This search determines the shear strain between [11-20] and [0001] that gives TiTa2AlC2 (P3m1) a mean nearest-neighbour distance of 2.2634 Å within 0.0010 Å. Each run is a PET-MAD-S 1.6 calculation in UPET 0.3.1. The available settings are limited to 0, +1.12, +2.25 and +3.38 %.

The search begins at 0 %, which gives 2.2726 Å.

The first run used the setting at one end of the range. Its value was too high. Only settings on one side are left, so +1.12 % is next. It gives 2.2639 Å. This is within the tolerance, and the search ends here.